ScTaO4 (Cmmm): finding the strain along [010] under uniaxial stress that gives a chosen volume per atom

I looked for the strain along [010] under uniaxial stress at which the volume per atom of ScTaO4 (Cmmm) hits 11.86 Å³ (tolerance 0.02 Å³), using PBEsol in GPAW. Runs are only available at -2, -1, 0, +1 and +2 %.

I started at 0 % and got 11.82 Å³.

Since stretching a crystal usually gives it more volume and the value so far is too low, +1 % is the next setting to try. It gives 11.91 Å³. There is no setting that hits 11.86 Å³. It falls between the results of the adjacent settings 0 % and +1 %, both outside the tolerance. Closest: 0 %, with 11.82 Å³. By linear interpolation the target corresponds to about +0.4 %.